Among 13 crystals of space group R-3m, one with a maximum zone-centre phonon frequency without LO shift of 152 cm⁻¹ is sought. The tolerance is 20 cm⁻¹. Calculations run one by one with UPET and PET-OMat-S.

The bulk modulus of every candidate is known from earlier calculations. It is listed below.

```json
[
  {"candidate": "Pb2TeSe", "bulk modulus (GPa)": 44.63},
  {"candidate": "LaMg2Pt9", "bulk modulus (GPa)": 160.91},
  {"candidate": "TiMoSi2", "bulk modulus (GPa)": 128.96},
  {"candidate": "AlGaCu", "bulk modulus (GPa)": 84.40},
  {"candidate": "Zr2PN", "bulk modulus (GPa)": 176.74},
  {"candidate": "LaMg2Pd9", "bulk modulus (GPa)": 118.15},
  {"candidate": "GdYAs2", "bulk modulus (GPa)": 69.88},
  {"candidate": "SiC5N8", "bulk modulus (GPa)": 249.75},
  {"candidate": "Y2BiSb", "bulk modulus (GPa)": 52.70},
  {"candidate": "Sc2AlInN4", "bulk modulus (GPa)": 195.05},
  {"candidate": "CdPbSe2", "bulk modulus (GPa)": 53.32},
  {"candidate": "VMoC2", "bulk modulus (GPa)": 287.96},
  {"candidate": "Ge5Te3Se2", "bulk modulus (GPa)": 45.97}
]
```

Earlier results for crystals of space group R-3m show a trend. Those with a higher bulk modulus mostly have a higher maximum zone-centre phonon frequency without LO shift. This guides the choice of candidate.

The calculation for Zr2PN comes first. Its maximum zone-centre phonon frequency without LO shift is 437 cm⁻¹. The value is too high. The search moves to a lower bulk modulus. For LaMg2Pd9, with 118.15 GPa, the result is 286 cm⁻¹. If the last two results are joined by a straight line, the target corresponds to a bulk modulus of roughly 66.16 GPa. Among those not yet calculated, GdYAs2 (69.88 GPa) is nearest, and the result is 181 cm⁻¹. The last two results, joined by a straight line, suggest a bulk modulus of about 56.55 GPa. Among those left, CdPbSe2 (53.32 GPa) is closest, and it gives 152 cm⁻¹. This is the crystal sought. The search stops after four runs.